Using VASP 6.6.1 with r2SCAN, I determine which of 14 crystals of space group C222 has a volume per atom of 25.0 Å³, to within 0.5 Å³, by calculating one candidate after another.

The candidates and their known mean atomic masses:

| candidate | mean atomic mass (u) |
|---|---|
| Si11Sn | 36 |
| ZrHfTi2Se8 | 83 |
| Ga6AsP5 | 54 |
| AlIn4BBi4P2 | 116 |
| Zr2HfTiO8 | 45 |
| Zr3TaSi8 | 57 |
| Ti2Si3Ge | 42 |
| HfTi2VSi8 | 46 |
| Cd3HgAs8 | 95 |
| Ge2BiSb3Se8 | 97 |
| HfNb3O8 | 49 |
| Ga4Cu2AsPSe4 | 69 |
| ZrHfTi2S8 | 52 |
| ZrHfTi2O8 | 41 |

Earlier results for crystals of space group C222 show that those with a higher mean atomic mass mostly have a larger volume per atom. I use this to guide the choice of the next candidate.

Run 1: Zr3TaSi8, with a volume per atom of 16.0 Å³. With the result below the target, I go to a higher mean atomic mass and calculate Cd3HgAs8 (95 u). It gives 25.6 Å³. Too high. The next candidate has a lower mean atomic mass: ZrHfTi2Se8 (83 u). The result is 25.0 Å³. The result is close enough to 25.0 Å³, so this crystal is my answer.